It was to be found which of 13 films with (11-20) faces reaches a surface energy of 0.30 J/m², within 0.07 J/m². For this, the candidates were calculated one at a time with PET-OMAD-S, using UPET 0.3.1.

The table below gives the mean nearest-neighbour distance for each candidate, as obtained in earlier calculations.

\begin{tabular}{lrrr}
\hline
candidate & crystal structure & film & mean nearest-neighbour distance (Å) \\
\hline
Ge3C(11-20) & P6\_3mc & 3.7 Å & 2.0112 \\
GeSiC2(11-20) & R3m & 9.5 Å & 1.7075 \\
CsLuS2(11-20) & R-3m & 4.0 Å & 2.7838 \\
AlGa2As2P(11-20) & P3m1 & 8.0 Å & 2.3875 \\
InSb(11-20) & wurtzite & 7.0 Å & 2.8047 \\
AgSbTe2(11-20) & R-3m & 6.4 Å & 2.8695 \\
YTeF(11-20) & R-3m & 6.1 Å & 2.5494 \\
YAlInN3(11-20) & P3m1 & 4.8 Å & 2.0858 \\
GaInSbAs(11-20) & R3m & 6.6 Å & 2.5646 \\
AlBAsN(11-20) & R3m & 8.1 Å & 1.7314 \\
LuCuS2(11-20) & P3m1 & 3.8 Å & 2.2933 \\
ZrTiN2(11-20) & R-3m & 9.4 Å & 2.0818 \\
CdSnAs2(11-20) & R-3m & 4.0 Å & 2.5262 \\
\hline
\end{tabular}

Earlier results for films with (11-20) faces show that those with a larger mean nearest-neighbour distance mostly have a lower surface energy, and this was used to guide the choice of candidates.

The search was started with LuCuS2(11-20), which gave 0.57 J/m².

Too high a result was obtained, and the next candidate, AlGa2As2P(11-20), was picked for its larger mean nearest-neighbour distance of 2.3875 Å. Its result is 0.74 J/m².

Against the rule of thumb, AlGa2As2P(11-20) took the result further from the target. Evidently the mean nearest-neighbour distance is not the only thing that matters, and the search went on. To bring the result down, GaInSbAs(11-20) was taken next, as its mean nearest-neighbour distance of 2.5646 Å is larger. It gave 0.41 J/m².

The result exceeded the target, and CsLuS2(11-20), whose mean nearest-neighbour distance was 2.7838 Å, was chosen for its larger mean nearest-neighbour distance. It gave 0.29 J/m².

With this value the target of 0.30 J/m² is reached within the tolerance, and this crystal was taken as the answer after four runs.